Calculations with LAK in VASP, one candidate at a time, are used to find which of 12 crystals of space group P3m1 that contain selenium has an effective electron mass of 0.135 mₑ, allowing 0.008 mₑ. All values refer to crystal structures that were relaxed beforehand with r2SCAN. The table below gathers the band gap of each candidate, taken from earlier calculations.

```
candidate   band gap (eV)
Zn6SeS5               2.7
CdHgSeS               0.5
MgCd7Se8              1.6
NaLiSe2               1.0
Mg3Zn3SeS5            2.8
ZnHgTeSe              0.3
Zn2SeS                2.5
Zn2Cd4Se5S            1.5
Cd6SeS5               1.6
Ge2SnTe2Se            0.6
ZnCd7Se8              1.5
Cd7HgSe8              0.9
```

In earlier calculations on crystals of space group P3m1 that contain selenium, a larger band gap has mostly been accompanied by a larger effective electron mass, which gives the search a sensible direction.

The calculation begins with Mg3Zn3SeS5 and returns 0.256 mₑ. The value lies above the target. A smaller band gap is needed, and MgCd7Se8, with 1.6 eV, gives 0.140 mₑ. This is within the tolerance of the target value, so this crystal is the answer.